A target longitudinal speed of sound among crystals that contain cadmium

The workflow calculates the longitudinal speed of sound of 10 crystals that contain cadmium, one at a time. It stops when a result lies within 0.1 km/s of 3.8 km/s. The calculations use r2SCAN in the unnamed plane-wave code.

Earlier calculations provide the starting data. The table lists the mean nearest-neighbour distance for each candidate.

```
candidate           mean nearest-neighbour distance (Å)
ZnCd3Se4 (P-43m)                                 2.5412
Cd3Ni (Cu3Au type)                               2.9162
Cd4TeSe3 (P3m1)                                  2.6777
CdSnAs2 (I-42d)                                  2.6337
Cd2SO (P4/mmm)                                   2.5171
Mn3CdGe2 (P6/mmm)                                2.5534
Be2CdHgS4 (P3m1)                                 2.2412
K4CdAsP (R3m)                                    2.9476
CdHg3SeS3 (Amm2)                                 2.5694
Mg2CdO3 (P2_1/m)                                 2.1285
```

Earlier results cover crystals that contain cadmium. They show that a larger mean nearest-neighbour distance mostly comes with a lower longitudinal speed of sound. The workflow uses this to pick candidates. The search starts with K4CdAsP. The result is 3.4 km/s. The value falls short of the target. A crystal with a smaller mean nearest-neighbour distance is chosen next: Cd3Ni, at 2.9162 Å. It gives 3.7 km/s. This crystal is the one that was looked for. The search ends here.